This memo tracks a search through 8 crystals that contain lithium for a volume per atom of 5.7 Å³, within 0.5 Å³. Each candidate is run separately with PBEsol in VASP 6.6.1.

Here is the known mean atomic mass for every candidate.

| candidate | mean atomic mass (u) |
|---|---|
| LiPdF3 (P6_3/mmc) | 34.07 |
| Li3H3N2 (R-3m) | 6.48 |
| LiHfSe2 (P-3m1) | 85.84 |
| LiBiSe2 (R-3m) | 93.47 |
| LiNbO3 (R3c) | 29.57 |
| LiCl (I4/mmm) | 21.20 |
| Li4ScIn2 (R3m) | 43.19 |
| Li2ZnSiSe4 (I-4) | 52.90 |

Among crystals that contain lithium, those with a higher mean atomic mass mostly have a larger volume per atom as well, judging by earlier results. That shapes which candidate we try.

Our first run is on LiPdF3, which gives 13.8 Å³. Too high. Next is LiCl, whose mean atomic mass is lower at 21.20 u, and it gives 19.9 Å³. Against the rule of thumb, LiCl ends up further from the target. Mean atomic mass is only part of the picture, so the search goes on. Since the value is too high, we try Li3H3N2, which has a lower mean atomic mass of 6.48 u. Result: 5.8 Å³. That matches the target of 5.7 Å³, and the search ends with this crystal.